For Fe2PdPt (Cmmm), the pressure giving a volume per atom of 12.61 Å³ (within 0.02 Å³) is determined by EAM calculations in LAMMPS 22 Jul 2025. Runs can be made at 0, 2, 4, 6 and 8 GPa and at no other settings.

At 0 GPa, the first run yields 12.98 Å³. The value so far is too high. Since pressure lowers the volume per atom, the next setting is 4 GPa, which gives 12.72 Å³. A straight line through the last two runs reaches the target at about 5.7 GPa. The nearest available setting, 6 GPa, gives 12.60 Å³. At 6 GPa, with 12.60 Å³, the target is met. In total, three runs were needed.